Which of the 13 films that contain phosphorus reaches an electron affinity of 3.301 eV, within 0.070 eV? The candidates are calculated in turn with PBE0@PBE, using GPAW 26.7.0. Before the present calculations, all structures were relaxed with PBEsol.

For each candidate, the band gap has already been calculated. These values are collected in the following table.

```
candidate,crystal structure,film,band gap (eV)
In2AsP(11-20),P3m1,6.3 Å,2.354
Ga3AsP2(010),Cm,11.7 Å,2.339
ZnP2(001),–,"14 Å, P at the surface",2.896
GaIn2P3(11-20),P3m1,4.1 Å,3.186
GaPN2O(010),Cm,8.8 Å,5.094
AlInAsP(010),Pm,10.2 Å,2.114
InP(110),zinc blende,6.2 Å,1.805
GaIn2AsP2(100),Imm2,8.2 Å,2.506
Mg3P2(11-20),P-3m1,8.3 Å,2.265
Mg2PCl(11-20),P-6m2,11.2 Å,3.075
Al2InAsP2(11-20),P3m1,10.0 Å,2.279
Li4PCl(11-20),R-3m,6.3 Å,2.637
Li3PS4(100),I-42m,5.5 Å,4.611
```

For films that contain phosphorus, earlier results indicate that a larger band gap mostly goes with a smaller electron affinity, and the choice of candidates is guided by this.

For In2AsP(11-20), taken first, the result is 3.692 eV. Since the value lies above the target, ZnP2(001) follows, with its larger band gap of 2.896 eV. It yields 2.975 eV. According to a straight line through the last two points, the target lies at a band gap of about 2.650 eV. The remaining candidate closest to this is Li4PCl(11-20) (2.637 eV), giving 2.212 eV. The calculation for Li4PCl(11-20) does not follow the rule of thumb, since it moved away from the target. The band gap alone is therefore not decisive, and the search continues. Since the value lies below the target, GaIn2AsP2(100) follows, with its smaller band gap of 2.506 eV. It yields 3.330 eV. This agrees with the target of 3.301 eV within the tolerance, which identifies the crystal sought after four runs.